Which biaxial strain in the (100) plane gives Co2NiRuSi8 (P2/m) a volume per atom of 13.363 Å³, to a tolerance of 0.010 Å³? Runs with SevenNet-l3i5 in SevenNet settle the question. The available runs are limited to the settings -3.6, -2.4, -1.2 and 0 %.

A first run at -2.4 % gives 13.296 Å³.

The last value was too low, and stretching a crystal usually gives it more volume. Accordingly, -1.2 % is tried next and yields 13.359 Å³. The result meets the target within the tolerance, and the search stops here, after two runs.